Calculations with PBE, run in CP2K 2026.2, are used to find the biaxial strain in the (001) plane at which Sr2HfTiO6 (Pmm2) has a minimum direct gap of 2.70 eV to within 0.03 eV. All structures were relaxed with PBEsol before these calculations. Runs can be performed only at -2.4, -1.2, 0, +1.2 and +2.4 %.

At -2.4 %, the first result is 3.21 eV. The first run used a setting at one end of the available range, and its value was too high. Only settings on one side therefore remain, and the next is -1.2 %, which gives 3.09 eV.

The straight line through the two most recent runs meets the target at about +2.7 %. At +2.4 %, the nearest setting, the result is 2.57 eV. By a linear estimate the target lies at about +1.5 %. The nearest setting is +1.2 %, and it returns 2.70 eV. This is within the tolerance, so the search ends.